Locating a crystal with a given maximum atomic spin moment among crystals of three elements

We search 10 crystals of three elements for a maximum atomic spin moment of 6.88 μB, with a tolerance of 0.20 μB, calculating one candidate at a time with PBE+U in VASP 6.6.1. From previous calculations we already know the volume per atom of each candidate. These values are collected in the following table.

```
candidate  structure  volume per atom (Å³)
Eu3Co6Sn5       Immm                 20.18
EuCo3Si2        Imma                 14.20
EuCd3Co2        Cmcm                 21.07
EuNi8Ge3        C2/c                 13.31
Mn3AgF10        Fddd                 14.59
InCo8O13         R-3                 11.01
NiAuF3           R-3                 14.13
V3AsO7           R3m                 12.87
Co2PbF10          C2                 14.91
BeFe5O8        F-43m                 10.21
```

Previous work on crystals of three elements shows that a larger volume per atom mostly comes with a larger maximum atomic spin moment, which gives us a sensible order in which to try the candidates.

The search begins with EuNi8Ge3, for which the result is 6.66 μB.

Too low. A larger volume per atom should help, so NiAuF3 is next, with a volume per atom of 14.13 Å³. It gives 1.83 μB.

The rule of thumb fails here: NiAuF3 lies further from the target than before. The volume per atom is not all that counts, and the search continues. Since the value is too low, we try EuCd3Co2, whose volume per atom is larger at 21.07 Å³. The result is 6.79 μB.

That is within the tolerance, so the search ends here after three runs.